A worked example: the volume per atom of Fe (fcc) as a function of the share of Fe replaced by Mn

Suppose we need the volume per atom of Fe (fcc) to be 10.092 Å³, to within 0.030 Å³. At which share of Fe replaced by Mn does that happen? Calculations with PET-OMAD-S in UPET 0.3.1 can tell us. Before you choose, check which settings are available. The calculations exist only for 0, 25, 50, 75 and 100 %.

At 0 %, the first run comes out at 9.858 Å³.

Because we started at an extreme setting and the result was too low, there is only one direction left to go. Next comes 50 %, which gives 10.079 Å³.

That is within the tolerance of the target, so the search is finished.